Target: a density of 7.84 g/cm³ for FeSbAs (Pmn2_1), within 0.01 g/cm³. Variable: biaxial strain in the (001) plane. Method: PBE in VASP. For this search, runs are limited to -1, -0.5, 0, +0.5 and +1 %.

A first calculation at 0 % gives 7.90 g/cm³. +1 % is chosen next because the value so far is too high and stretching a crystal usually lowers its density. It gives 7.77 g/cm³. A straight line through the last two runs reaches the target at about +0.46 %. The nearest available setting is +0.5 %, which gives 7.83 g/cm³. The value is within the tolerance. The search ends.